The question for Si (diamond) is at which shear strain between [001] and [110] its mean nearest-neighbour distance reaches 2.333 Å, within 0.001 Å. We answer it with PBEsol calculations in GPAW 26.7.0. We can run the calculations at 0, +1.5, +3 and +4.5 % and at no other settings.

Our first run is at 0 %. It comes out at 2.356 Å. Run one was already at the end of the range, and the value was too high. That leaves one direction to go, so the next run used +3 %. Result: 2.341 Å. A linear estimate from the last two points puts the target near +4.6 %, so we run the closest setting, +4.5 %, and get 2.334 Å. This one is within tolerance. +4.5 % gives 2.334 Å against a target of 2.333 Å, found in three runs.

All of the runs mentioned so far are summarised below, in the sequence in which they were made.

| strain (%) | mean nearest-neighbour distance (Å) |
|---|---|
| 0 | 2.356 |
| 3 | 2.341 |
| 4.5 | 2.334 |